The search is for one of 10 crystals that contain mercury with a band gap of 3.013 eV, give or take 0.030 eV. Each candidate is calculated in turn with r2SCANh in VASP. These calculations start from structures that had already been relaxed with another method, PBE. Each candidate's mean atomic mass is known in advance, as the table shows:

```
candidate	structure	mean atomic mass (u)
Zn3Hg3Te2Se3S	P31m	110
HgSO4	F-43m	49
CdHg4Te5	I-4m2	155
Hg2TeSe	P-4m2	152
Hg4Te3Se	P-43m	158
Hg4Te3Se	R3m	158
HgTe	zinc blende	164
Hg4TeSe3	P-43m	146
MgHg4Te4Se	I-4	142
ZnHgTeSe	P3m1	118
```

Among crystals that contain mercury, a higher mean atomic mass has mostly gone together with a smaller band gap in earlier results. That helps decide which candidate to try.

1. The search begins with ZnHgTeSe, giving 0.568 eV.
2. The result is below the target, so we turn to a crystal with a lower mean atomic mass, namely HgSO4 (49 u), which gives 3.003 eV.

This crystal fits the target of 3.013 eV, and the search ends here.